Question: which pressure brings the maximum zone-centre phonon frequency without LO shift of Cs2SiF6 (Fm-3m) to 750 cm⁻¹, within 1 cm⁻¹? Method: r2SCAN in VASP. Only 0, 2.5, 5 and 10 GPa can be used as settings.

The search starts at 0 GPa. The result there is 726 cm⁻¹. An extreme setting was tried first. The value it gave was too low. Only one direction is left open. With 5 GPa, the value is 740 cm⁻¹. The next setting comes from a straight line through the last two runs, which gives about 8.6 GPa. The nearest available choice is 10 GPa. The run there gives 750 cm⁻¹. The search ends here, after three runs. The result is within the tolerance.